### Finding a suitable net spin moment per atom among films that contain oxygen

The aim is to find, among 10 films that contain oxygen, a crystal whose net spin moment per atom is 1.44 μB to within 0.07 μB. Candidates were calculated one after another using PBEsol in VASP.

The table below gives, for each candidate, the mean nearest-neighbour distance obtained in earlier calculations.

| candidate | crystal structure | film | mean nearest-neighbour distance (Å) |
|---|---|---|---|
| Sm2SbO2(101) | I4/mmm | 3.7 Å | 2.383 |
| Mg2Mn3O5(001) | – | 11 Å, Mg at the surface | 2.128 |
| VAl3O6(0001) | – | 9 Å, V at the surface | 1.836 |
| NiWO4(001) | P2/c | 7.4 Å | 1.851 |
| TiTaO4(010) | Cmmm | 13.5 Å | 1.960 |
| Ni3S2O(001) | – | 14 Å, O at the surface | 2.089 |
| Sm2TeO2(101) | I4/mmm | 3.8 Å | 2.354 |
| La2FeS2O2(010) | C2/m | 3.9 Å | 2.121 |
| NaNiO2(100) | C2/m | 7.5 Å | 1.943 |
| Gd2SeO2(11-20) | P-3m1 | 7.7 Å | 2.338 |

Within films that contain oxygen, the mean nearest-neighbour distance and the net spin moment per atom have mostly risen together in earlier results, those with a larger mean nearest-neighbour distance having a larger net spin moment per atom. The next candidate is chosen accordingly.

The search begins with TiTaO4(010), which gives 0.12 μB. As the result falls short of the target, the search moves to a larger mean nearest-neighbour distance. The next candidate, Sm2TeO2(101) (2.354 Å), yields 2.02 μB. The value lies above the target. Mg2Mn3O5(001), whose mean nearest-neighbour distance is smaller at 2.128 Å, is therefore calculated next and gives 1.39 μB. Since the value is within the tolerance, this crystal is identified as the one sought, and no further candidates need to be examined.